### The volume per atom of Al4In2Sb5N (P3m1) as a function of pressure

The aim is to determine at which pressure the volume per atom of Al4In2Sb5N (P3m1) reaches 25.00 Å³, within 0.10 Å³. This is addressed with calculations at the PBEsol level in VASP 6.6.1. Calculations are available only at 0, 1.5, 3, 4.5 and 6 GPa.

Initially, a run is made at 0 GPa. It returns 27.61 Å³. The value obtained so far is too high. Since pressure lowers the volume per atom, the next setting is 3 GPa, which gives 26.19 Å³. A linear estimate from the last two runs places the target at about 5.5 GPa. The run is made at 6 GPa, the nearest available setting, and gives 25.05 Å³. The value is thus close enough to the target of 25.00 Å³, and the search concludes.